**Finding the biaxial strain in its plane that gives Sb4Te3Se3 (single layer) a set film height**

Task: find the biaxial strain in its plane at which Sb4Te3Se3 (single layer) has a film height of 7.092 Å ± 0.010 Å, using r2SCAN in VASP. No setting other than 0, +1.5, +3 and +4.5 % can be run.

A first calculation at +1.5 % yields 7.191 Å.

Since one run cannot tell which way lowers the value, the next run is at +4.5 %, giving 7.006 Å.

A straight line through the last two results points to roughly +3.1 %. We take +3 %, the nearest setting available, and get 7.097 Å.

That meets the target 7.092 Å within the tolerance. Search complete after three runs.